The strain along [100] under uniaxial stress at which the density of FeAgO2 (Cmcm) reaches 6.404 g/cm³, within 0.005 g/cm³, is sought by calculations with PBE in VASP. No settings other than 0, +1, +2 and +3 % were considered in the runs.

At 0 %, the first run yields 6.438 g/cm³. The result is too high, and stretching a crystal usually lowers its density. The next setting is therefore +2 %, for which 6.371 g/cm³ is obtained. A linear estimate from the last two runs places the target at about +1.0 %, so the nearest available setting, +1 %, is used. It gives 6.404 g/cm³. The target is thus met within the tolerance after three runs.

All runs described above are listed below in the order in which they were made.

```
strain (%)  density (g/cm³)
0                     6.438
2                     6.371
1                     6.404
```